Among 12 crystals of three elements, a crystal with an effective hole mass of 1.54 mₑ (tolerance 0.08 mₑ) is sought. Each candidate is calculated separately with r2SCAN in the unnamed plane-wave code. Table: band gap of each candidate, taken from earlier calculations.

| candidate | structure | band gap (eV) |
|---|---|---|
| Sr3Bi2O8 | R-3m | 1.735 |
| LiNbS3 | R3c | 1.095 |
| InPO4 | Cmmm | 1.817 |
| TaCu3Se4 | P-43m | 1.783 |
| Ga3InN4 | P3m1 | 1.087 |
| KGeI3 | R3m | 1.283 |
| Ga5InAs6 | P3m1 | 0.474 |
| ThTi2O6 | C2/m | 3.438 |
| MnCd3Te4 | Pmm2 | 1.459 |
| La2Si2O7 | P2_1/m | 5.482 |
| Sn2As2O7 | Fd-3m | 2.676 |
| WMoSe6 | P4/n | 0.750 |

Selection rule, valid for crystals of three elements: a larger band gap mostly indicates a larger effective hole mass, according to earlier results. The first candidate is Ga3InN4. Its effective hole mass is 0.47 mₑ. The value is too low. Sn2As2O7, with its larger band gap of 2.676 eV, is calculated next and yields 2.98 mₑ. The two most recent results, on a straight line, reach the target at a band gap of approximately 1.764 eV. Calculated next: TaCu3Se4 (1.783 eV), with 0.65 mₑ. A straight line through the last two results puts the target at a band gap of about 2.124 eV. Of the remaining candidates, InPO4 (1.817 eV) comes nearest. It gives 1.53 mₑ. The search is complete: the crystal sought has been identified after four runs.